The objective was a density of 5.808 g/cm³ (tolerance 0.006 g/cm³) for Y3ScCu4 (Im-3m), adjusted through the biaxial strain in the (111) plane. Runs were done in SevenNet 0.13.0 with SevenNet-0. The available runs covered -1, -0.5, 0, +0.5 and +1 %, and nothing in between or beyond.

A first calculation at 0 % returned 5.851 g/cm³. Because stretching a crystal usually lowers its density, and because the value so far was too high, the search continued with +1 %. This run gave 5.795 g/cm³. The runs at 0 % and +1 % fell on either side of the target. The intermediate setting +0.5 % gave 5.823 g/cm³. Although 5.808 g/cm³ fell between the results for +0.5 % and +1 %, neither was within the tolerance, and these two settings were adjacent. The closest run was +1 %, which gave 5.795 g/cm³. By linear interpolation, the target corresponded to about +0.77 %.